### Biaxial strain in the (001) plane and the strain normal to the plane of YIn4N5 (I4/m)

The task is to find the biaxial strain in the (001) plane at which YIn4N5 (I4/m) has a strain normal to the plane of −1.262 %, within 0.100 %. The runs use r2SCAN in VASP 6.6.1. The set of possible settings is fixed. It consists of -1.5, -0.75, +0.75 and +1.5 %.

At −1.5 %, the first run gives 1.388 %. Because a crystal that is stretched in a plane usually gets thinner across it and the current value is too high, the next setting to try is +0.75 %. This yields −0.652 %. By a linear estimate the target lies near +1.42 %. The nearest setting available is +1.5 %. Result: −1.274 %. That meets the tolerance, and the search stops after three runs.